Here's a search for the thickness of a hydrogen-capped film with (110) faces at which SiC (zinc blende) has a minimum direct gap of 1.74 eV (tolerance 0.04 eV). All runs are PBEsol+D3, done in GPAW. The atomic positions and cells were relaxed with PBEsol first, and the calculations here were run on those structures. For reference, the setup only allows runs at 6.2, 9.2, 12.3 and 15.4 Å.

First run: 15.4 Å, giving 1.62 eV. Since the first run used an extreme setting and its value was too low, the search can only move one way from there. The next run, with 9.2 Å, gave 1.97 eV. Between 9.2 Å and 15.4 Å the value crosses the target, so 12.3 Å is next. It comes out at 1.75 eV. That sits within the tolerance of the target, so no further runs are needed. Total: three runs.